This entry looks for the biaxial strain in the (010) plane at which ZnAl2Ni (P2_1/m) has a volume per atom of 14.15 Å³, within 0.02 Å³. The runs use PET-OMat-S in UPET. No setting other than -2, -1, 0, +1 and +2 % is open for a run.

The first calculation is done at 0 %. It gives 14.25 Å³. A value that is too high calls for a change of setting. It is known that stretching a crystal usually gives it more volume. This points to -2 %. With -2 %, the value is 14.06 Å³. A straight line through the last two runs reaches the target at about -1.1 %. The nearest available setting is -1 %. It gives 14.15 Å³. This is within the tolerance of the target. The search ends.